The pressure at which the lattice parameter a of CaY2CrO6 (R-3) reaches 5.5885 Å, within 0.0060 Å, is sought by calculations with PBEsol in VASP 6.6.1. No settings other than 0, 4, 8 and 12 GPa were considered in the runs.

The search is started at 0 GPa, which gives 5.6841 Å. It is known that pressure usually shortens the lattice parameters. As the current value is too high, 4 GPa is run next and gives 5.6399 Å.

Linear estimation from the last two results gives about 8.7 GPa. At 8 GPa, the nearest setting available, 5.6025 Å is obtained. Since the last step fell short, the setting is moved further in the same direction, to 12 GPa. This yields 5.5701 Å. Neither 8 GPa nor 12 GPa, adjacent among the available settings, gives a result within the tolerance, although the target of 5.5885 Å lies between them. The closest result, 5.6025 Å, is obtained for 8 GPa. The target would be reached at about 9.7 GPa on a linear estimate.